## Setting the thickness of a film with (100) faces to get the target electron affinity for Zn2CdSeS2 (I-4m2)

To see where the electron affinity of Zn2CdSeS2 (I-4m2) comes to 3.58 eV within 0.02 eV, I varied the thickness of a film with (100) faces and calculated each case with PBEsol in GPAW. Runs are possible only at 4, 5.9, 7.9 and 9.9 Å.

My first run, at 5.9 Å, gave 3.87 eV.
Since the value was too high and one run says nothing about the direction, I checked 9.9 Å too and found 4.06 eV.
The last step went the wrong way, so I tried 4 Å on the other side. It gave 3.57 eV.
Close enough to the target, so I stopped here.